Here we search for the biaxial strain in the (100) plane at which the band gap of Ga2AsP (P-4m2) equals 1.014 eV to within 0.020 eV, using PBEsol in the unnamed code. The workflow supports runs at -0.5, 0, +0.5 and +1 % and at no other settings.

We start at 0 %, which gives 1.050 eV.

This is above the target, and one point is not enough to show which way to move. A second run at +0.5 % gives 0.954 eV. No available setting meets the target. The neighbouring settings 0 % and +0.5 % bracket 1.014 eV, yet both miss the tolerance. Of the two, 0 % comes closest at 1.050 eV, and linear interpolation puts the target at about +0.19 %.